Goal: an ionisation energy of 6.057 eV ± 0.005 eV for MnCu2Br6 (single layer), by varying the biaxial strain in its plane. Calculations: PBE, VASP. Runs are possible only at 0, +0.75, +1.5 and +3 %.

At +1.5 %: 6.086 eV.

Too high, but which way to go is not yet known. At +0.75 %: 6.060 eV.

This is within the tolerance of the target, so the search ends.